This section describes a search among 9 crystals of four elements for a band gap of 2.540 eV, allowing 0.100 eV. Candidates are calculated one at a time with SCAN in VASP. The geometries entering these calculations come from an earlier relaxation with PBEsol.

The table below gives the mean atomic mass of each candidate, which is known beforehand.

| candidate | structure | mean atomic mass (u) |
|---|---|---|
| InNi2SbO6 | R3 | 45 |
| GaIn3SbN3 | Pmm2 | 72 |
| MnCoAgGe | F-43m | 74 |
| CaLi2SiO4 | I-42m | 18 |
| CuSbS2O8 | Pm | 31 |
| AlGaCu2O4 | P-3m1 | 36 |
| ZrHfW2Mo2 | Imm2 | 138 |
| Hf3Al2W3C4 | P3m1 | 99 |
| Li4ScNbN4 | P2/m | 22 |

To guide the choice, we rely on earlier results for crystals of four elements: in these, a higher mean atomic mass is mostly found together with a smaller band gap. The search opens with GaIn3SbN3, which gives 0.000 eV. The result lies below the target, and we therefore turn to a crystal with a lower mean atomic mass: Li4ScNbN4, whose mean atomic mass is 22 u. It gives 1.215 eV. We are below the target, so a crystal with a lower mean atomic mass comes next. For CaLi2SiO4, with 18 u, the value is 6.120 eV. Here the search stops with no hit. The rule behind the search, applied to the results gathered so far, calls for a mean atomic mass between 18 u and 22 u. No candidate left untried lies between these bounds. The best result obtained is still that of Li4ScNbN4, which gave 1.215 eV.